# Crystals that contain oxygen: locating a target band gap

Given 8 crystals that contain oxygen, we look for one whose band gap equals 6.3 eV within 0.1 eV, calculating candidates one by one with r2SCAN+rVV10 in the unnamed code.

Each candidate's mean atomic mass, known in advance, is given below.

\begin{tabular}{lrr}
\hline
candidate & structure & mean atomic mass (u) \\
\hline
TeO3 & C2/m & 43.90 \\
LaTiO2N & Imma & 46.56 \\
SiO2 & Ima2 & 20.03 \\
SrMoO4 & I4\_1/a & 41.26 \\
Al2O3 & Cmc2\_1 & 20.39 \\
LiGaO2 & R-3m & 27.17 \\
MgO & Pm-3n & 20.15 \\
Na2O & antifluorite & 20.66 \\
\hline
\end{tabular}

The choice is guided by a trend seen in earlier results for crystals that contain oxygen: a higher mean atomic mass mostly comes with a smaller band gap.

The first run concerns LaTiO2N and gives 1.3 eV.

The result falls short of the target. We therefore choose SiO2, whose mean atomic mass is lower (20.03 u), and obtain 6.3 eV.

The condition is satisfied, and the search is complete after two runs.